# Which of the crystals of the CsCl type that contain mercury has the wanted bulk modulus

The question is which of 8 crystals of the CsCl type that contain mercury has a bulk modulus of 31.7 GPa, within 1.0 GPa. I calculated the bulk modulus with PET-OMAD-S in UPET, one candidate at a time. From earlier calculations we already know the volume per atom of every candidate:

```json
[
  {"candidate": "LuHg", "volume per atom (Å³)": 23.146},
  {"candidate": "MgHg", "volume per atom (Å³)": 20.267},
  {"candidate": "BaHg", "volume per atom (Å³)": 34.349},
  {"candidate": "SrHg", "volume per atom (Å³)": 29.985},
  {"candidate": "CaHg", "volume per atom (Å³)": 25.706},
  {"candidate": "YHg", "volume per atom (Å³)": 24.588},
  {"candidate": "LiHg", "volume per atom (Å³)": 17.203},
  {"candidate": "TlHg", "volume per atom (Å³)": 26.521}
]
```

Among crystals of the CsCl type that contain mercury, the earlier data show volume per atom and bulk modulus mostly moving in opposite directions: a larger volume per atom usually means a lower bulk modulus. The choice of candidates follows that.

Starting with MgHg, the calculated bulk modulus is 52.4 GPa. That's too high, so next is a crystal with a larger volume per atom: TlHg, at 26.521 Å³. It gives 32.1 GPa. This crystal fits 31.7 GPa, which means the search is over after two runs.